## Matching the lattice parameter b of Ta3VO10 (Pm) to a target value through the share of O replaced by F

The aim is a lattice parameter b of 3.908 Å for Ta3VO10 (Pm), within 0.006 Å. The share of O replaced by F required is searched for with PBEsol in the unnamed plane-wave code. Calculations are available for 0, 2.5, 5 and 10 % only.

At 5 %, the first run yields 3.854 Å. This is too low, and the direction of the required change is not known from one run, so a second run is made at 2.5 %. It gives 3.820 Å.

A linear estimate from the last two runs places the target at about 9.0 %, so the nearest available setting, 10 %, is used. It gives 3.910 Å. The target is thus met within the tolerance after three runs.